Among 13 sheets that contain iodine, one is sought whose ionisation energy equals 7.07 eV to within 0.03 eV. Calculations with HSE06@PBE in GPAW 26.7.0 are made for a single candidate at a time. Each structure had already been relaxed with r2SCAN+D3(BJ), and these calculations were performed on the resulting geometries. Earlier calculations give the following values of band gap for the candidates.

```
candidate          form  band gap (eV)
SnPbI6     single layer            1.5
MgZnI4         2 layers            2.9
Cd2I3Cl        2 layers            3.0
PbI2       single layer            3.2
BiIO           3 layers            2.3
BiSbI6         3 layers            2.6
MgI2           4 layers            4.6
Mg3ICl5    single layer            6.1
LaI3           2 layers            4.9
YSbI6      single layer            3.5
BiI3           2 layers            3.2
NbI2O          2 layers            1.7
CdI2           2 layers            3.2
```

Previous results show a tendency, within sheets that contain iodine, for a larger band gap to go with a higher ionisation energy. This informs the order in which candidates are examined. Starting with BiSbI6 gives an ionisation energy of 6.45 eV. With the value below the target, a candidate with a larger band gap is needed, and MgI2 (4.6 eV) gives 6.96 eV. A straight line through the two most recent results gives an estimated band gap of 5.0 eV for the target. LaI3, whose band gap of 4.9 eV is the nearest available, gives 7.30 eV. The search ends without a match. Judging by the results so far and the rule used to guide the search, the sought crystal should have a band gap between 4.6 eV and 4.9 eV, yet none of the untried candidates falls within that range. The closest result was that of MgI2, at 6.96 eV.